Using CP2K at the PBE level, we search for the share of Mg replaced by Ca at which MgH2 (rutile) attains a mean nearest-neighbour distance of 2.231 Å, to within 0.020 Å. The settings considered here are limited to 0, 25, 50 and 100 %.

An initial run at 0 % yields 1.909 Å.

Because the first run, performed at the limiting setting, fell short of the target, the search is confined to one side, and 50 % is evaluated next, yielding 1.997 Å.

Although the last step approached the target, it fell short, so a run further on, at 100 %, is made. This yields 2.218 Å.

As this matches 2.231 Å within the tolerance, the procedure is complete after three runs.

All calculations are summarised in the following table, in chronological order.

```
share replaced (%)  mean nearest-neighbour distance (Å)
0                                                 1.909
50                                                1.997
100                                               2.218
```